Target: a volume per atom of 29.586 Å³ for GaIn5Sb3As3 (Pm), within 0.070 Å³. The setting varied is share of As replaced by P, and each run uses PET-MAD-S 1.6 in UPET 0.3.1. Runs can be performed only at 0, 33.3, 66.7 and 100 %.

First run: 30.575 Å³ at 0 %. Too high at the first, end-of-range setting. That leaves settings on one side only. The next, 66.7 %, gives 29.576 Å³. That meets the target of 29.586 Å³ within the tolerance, and the search stops after two runs. For exactly 29.586 Å³, interpolation between the runs gives a setting of about 66.0 %.